Using GPAW with PBE, we calculate the formation energy of 14 crystals of space group P-3m1 that contain arsenic one by one until one comes to -0.1746 eV/atom, within 0.0400 eV/atom.

Earlier calculations give the volume per atom of each candidate:

| candidate | volume per atom (Å³) |
|---|---|
| Zr2As2S | 24.1 |
| Cs3As2I9 | 45.7 |
| CeAg2As2 | 22.4 |
| Na3AsP2H18 | 9.1 |
| Li2CeAs2 | 21.8 |
| ScNb2AsS4 | 19.8 |
| Nb2BiAsS4 | 20.8 |
| CaZn2As2 | 21.4 |
| Nb2GaAsS4 | 19.8 |
| MnCrAs2 | 16.1 |
| Na3As2PH18 | 9.3 |
| CaV2As2 | 19.7 |
| CeIn2As2 | 26.7 |
| BaSrIn4As4 | 30.2 |

Candidates are chosen using a trend seen in earlier results for crystals of space group P-3m1 that contain arsenic. Those with a larger volume per atom mostly show a lower formation energy.

1. The first result, for CeIn2As2, is -0.3840 eV/atom.
2. Too low. The next choice is Li2CeAs2, whose volume per atom of 21.8 Å³ is smaller, and its result is -0.9927 eV/atom.
3. With Li2CeAs2, the result moved away from the target despite its volume per atom. The volume per atom is therefore not all that counts, and we continue. Since the value is below the target, we turn to Na3AsP2H18, with a smaller volume per atom of 9.1 Å³. It returns 0.1644 eV/atom.
4. A linear estimate from the last two results gives a volume per atom of about 12.8 Å³. The closest remaining candidate is MnCrAs2, at 16.1 Å³, which yields -0.1946 eV/atom.

This crystal falls within the tolerance and is therefore the match. The search took four runs.